At which biaxial strain in the (001) plane does the minimum direct gap of Ge3SnTeSe3 (Pm) come to 0.65 eV, within 0.01 eV? This is answered with LDA in GPAW. The crystal structures had been relaxed with r2SCAN+rVV10 before these calculations. The available runs are limited to -1.2, 0, +1.2 and +2.4 %.

A first run is made at 0 %. The result is 0.57 eV. The result is too low, but one run cannot show which way to move. A second run at +1.2 % gives 0.61 eV. A linear estimate from the last two runs puts the target near +2.4 %. The closest available setting is +2.4 %, which gives 0.65 eV. That is within the tolerance, so no further run is needed.